## Tuning the mean nearest-neighbour distance of Cd4Te2SeS (R3m) by biaxial strain in the (0001) plane

The question is which biaxial strain in the (0001) plane gives Cd4Te2SeS (R3m) a mean nearest-neighbour distance of 2.7016 Å, within 0.0020 Å. It was answered by calculations with PET-OMat-S+D3(BJ) in UPET 0.3.1. Calculations are available only at the following settings: 0, +1.5, +3 and +4.5 %.

Starting from 0 %, the first result is 2.6694 Å. The value so far is too low. Since stretching a crystal usually moves its atoms apart, the next setting to try is +3 %, which gives 2.6915 Å. A straight line through the last two runs reaches the target at about +4.4 %. The nearest available setting is +4.5 %, which gives 2.7026 Å. The search is finished: the result lies within the tolerance, reached in three runs.

For reference, here are the runs from this entry in the order in which they were done.

```
strain (%)  mean nearest-neighbour distance (Å)
0                                        2.6694
3                                        2.6915
4.5                                      2.7026
```